At which biaxial strain in the (001) plane does the density of ZrO2 (P2_1/c) come to 5.945 g/cm³, within 0.020 g/cm³? This is determined by calculations with PBEsol in VASP. The available settings are limited to -3, -1.5, 0, +1.5 and +3 %, and no runs are possible in between.

Run 1 at 0 %: 5.856 g/cm³. The result so far is too low, and stretching a crystal usually lowers its density. On that basis the search continues with -3 %, which returns 6.030 g/cm³. A straight line through the last two runs reaches the target at about -1.5 %. The nearest available setting, -1.5 %, gives 5.943 g/cm³. That meets the target of 5.945 g/cm³ within the set tolerance, so no further runs are needed.